Here the share of Sc replaced by Al serves as the setting to be tuned. The goal is a mean nearest-neighbour distance of 2.0163 Å for YSc4GaN6 (C2), within 0.0100 Å, as calculated with PBE in the unnamed plane-wave code. Runs could be carried out at 0, 25, 50 and 100 % and at no other setting.

The first run, at 25 %, gives 2.1157 Å. Since the value is too high and one run gives no direction, the next run is at 100 %. It yields 2.0232 Å. The target was 2.0163 Å, and this result lies within the tolerance. The search therefore ends.